Finding the biaxial strain in the (001) plane that gives Ti2Al2RhRu3 (P4/mmm) a chosen volume per atom

The task: find the biaxial strain in the (001) plane at which Ti2Al2RhRu3 (P4/mmm) has a volume per atom of 13.59 Å³, give or take 0.04 Å³. Calculations with PBEsol, run in GPAW 26.7.0, will answer it. Before you choose, check which settings are available. The calculations exist only for -2, -1, 0, +1 and +2 %.

The first calculation, at 0 %, gives 13.80 Å³. So far the value is too high. Since stretching a crystal usually gives it more volume, the next setting should lie on the side this points to, so we try -2 %. It gives 13.45 Å³.

Using a straight line through the two latest results, the estimate is about -1.2 %. The closest setting we can use is -1 %, and it yields 13.62 Å³. Since this lies within the tolerance, no further runs are needed.